Finding the share of Si replaced by Ge that gives Si4SnC5 (I-4m2) the wanted density

Problem: at which share of Si replaced by Ge does the density of Si4SnC5 (I-4m2) reach 4.788 g/cm³, to within 0.090 g/cm³? We answer this with r2SCAN calculations in VASP. Keep in mind that calculations are available only at 0, 25, 62.5, 87.5 and 100 %, so the answer has to be one of these settings.

A first run at 100 % gives 6.128 g/cm³. Result of the first run, at an extreme setting: too high. Settings on one side are therefore excluded, and 87.5 % is run next. It gives 5.923 g/cm³.

The linear estimate through the last two runs is about 18 %. At 25 %, the nearest setting available, the result is 4.775 g/cm³. This is within the tolerance, so the search stops here.